**Search for a target surface energy in a set of films that contain chromium**

The aim is to find, among 12 films that contain chromium, a crystal whose surface energy is 0.939 J/m² to within 0.100 J/m². Candidates are calculated one after another using PBEsol in the unnamed plane-wave code. Previous calculations give the following mean nearest-neighbour distances for the candidates.

| candidate | crystal structure | film | mean nearest-neighbour distance (Å) |
|---|---|---|---|
| MnCrAs2(010) | Pmc2_1 | 12.2 Å | 2.35 |
| Hf2CrCN2(11-20) | P3m1 | 7.9 Å | 2.05 |
| CsCrCl3(010) | C2/m | 7.1 Å | 2.56 |
| CrB(001) | Cmcm | 14.5 Å | 1.94 |
| Ti3Cr2N5(100) | C2/m | 8.5 Å | 1.93 |
| CrCo2Pd3O6(010) | C2/m | 12.8 Å | 1.90 |
| Cr2Te3(11-20) | R-3 | 10.2 Å | 2.63 |
| TiCrSb2(10-10) | P-3m1 | 7.0 Å | 2.70 |
| Ti3CrN4(010) | C2/m | 7.4 Å | 1.98 |
| NaCrS2(11-20) | R-3m | 7.1 Å | 2.41 |
| Cr3Te4(110) | C2/m | 7.5 Å | 2.63 |
| TaCrO4(100) | Pmn2_1 | 7.6 Å | 1.85 |

The selection is guided by a trend seen in earlier results for films that contain chromium: those with a larger mean nearest-neighbour distance tend to have a lower surface energy.

1. The search starts with CrCo2Pd3O6(010), and the result is 1.546 J/m².
2. The value lies above the target. Moving to a larger mean nearest-neighbour distance, the next choice is Hf2CrCN2(11-20) (mean nearest-neighbour distance: 2.05 Å), with the result 3.113 J/m².
3. The value for Hf2CrCN2(11-20) runs counter to the rule of thumb, moving away from the target. Mean nearest-neighbour distance is therefore not the sole guide, and further candidates are considered. Since the value exceeds the target, the next candidate has a larger mean nearest-neighbour distance. This is Cr2Te3(11-20) (2.63 Å), which yields 0.688 J/m².
4. The straight line through the two most recent results reaches the target near a mean nearest-neighbour distance of 2.57 Å. CsCrCl3(010), with 2.56 Å, is the closest candidate left. Its result is 0.151 J/m².
5. Against expectation, CsCrCl3(010) gives a value further from the target. Mean nearest-neighbour distance evidently does not decide the outcome alone, and the search proceeds. Since the value falls short of the target, the next candidate has a smaller mean nearest-neighbour distance. This is MnCrAs2(010) (2.35 Å), which yields 2.307 J/m².
6. A linear estimate places the target at a mean nearest-neighbour distance of about 2.48 Å. The closest remaining choice, NaCrS2(11-20) with 2.41 Å, returns 0.882 J/m².

Since the value is sufficiently close to the target of 0.939 J/m², this is the crystal that was being looked for. The search required six runs.